Which of 8 crystals that contain arsenic has a Fermi velocity of 3.046 ×10⁵ m/s, to within 0.080 ×10⁵ m/s? The Fermi velocity is calculated with LDA in SIESTA, one candidate at a time. Before these calculations were made, each structure was relaxed using PBEsol.

The known mean atomic masses of the candidates are these.

| candidate | mean atomic mass (u) |
|---|---|
| NbMoAs2 (P-6m2) | 84.7 |
| FeNiAsBr (P3m1) | 67.3 |
| CrAs (NiAs type) | 63.5 |
| InAs (rock salt) | 94.9 |
| Nb2AsP (Imm2) | 72.9 |
| MoAs (NiAs type) | 85.4 |
| MnAs (NiAs type) | 64.9 |
| FeAs (NiAs type) | 65.4 |

Among crystals that contain arsenic, a higher mean atomic mass has mostly gone with a higher Fermi velocity in earlier results, and this guides which candidate to try. The first candidate is MoAs, whose Fermi velocity comes out at 5.168 ×10⁵ m/s. The result is above the target. The next candidate should have a lower mean atomic mass, and Nb2AsP, at 72.9 u, gives 3.071 ×10⁵ m/s. That matches the target of 3.046 ×10⁵ m/s, so this crystal is the one sought.